The target is a Young's modulus of 113.71 GPa for GaP (zinc blende), with a tolerance of 1.00 GPa, and the setting to be varied is the share of P replaced by As. The calculations are done with PBEsol in VASP. Runs can be carried out only at 0, 25, 50, 75 and 100 %, so the answer has to be found among these settings.

As a starting point, a run at 25 % yields 125.57 GPa. Because the result is too high and a single run cannot reveal the direction to take, a further calculation follows at 50 %. It gives 119.46 GPa. A straight line through the last two results reaches the target at about 74 %. The nearest available setting is 75 %, which gives 113.12 GPa. This is within the tolerance, and the search ends here after three runs.

The following table gathers the runs described above and gives them in the order in which they were done.

```
share replaced (%)  Young's modulus (GPa)
25                                 125.57
50                                 119.46
75                                 113.12
```